Screening crystals of space group P-43m that contain oxygen by density

The question is which of 13 crystals of space group P-43m that contain oxygen has a density of 4.938 g/cm³, within 0.100 g/cm³. The density is calculated with PBE in VASP 6.6.1, one candidate at a time.

For each candidate, the table gives the mean atomic mass, which is known in advance.

\begin{tabular}{lr}
\hline
candidate & mean atomic mass (u) \\
\hline
Mg3ZnO4 & 25.3 \\
Zr3TiO8 & 37.5 \\
MgCu3O4 & 34.9 \\
Zn4S3O & 46.7 \\
Ag4SO & 79.9 \\
MgCd3O4 & 53.2 \\
Na7LiO4 & 19.3 \\
Li7AgO4 & 18.4 \\
Zn4Se3O & 64.3 \\
Zr4H7O & 32.3 \\
Zn3CdO4 & 46.6 \\
Hf4SiGe3O16 & 50.7 \\
NaLi7O4 & 11.3 \\
\hline
\end{tabular}

For crystals of space group P-43m that contain oxygen, earlier calculations indicate that where the mean atomic mass is higher, the density is mostly higher as well. This trend steers the search.

The crystal Zr3TiO8 comes first, and its density turns out to be 5.593 g/cm³. To bring the result down, a crystal with a lower mean atomic mass is needed, and Mg3ZnO4, with a mean atomic mass of 25.3 u, gives 3.432 g/cm³. The last two results, taken on a straight line, point to a mean atomic mass of about 33.8 u, so MgCu3O4 is chosen, whose mean atomic mass of 34.9 u is closest among those left. It gives 4.879 g/cm³. This result lies within the tolerance, and the crystal is the one sought.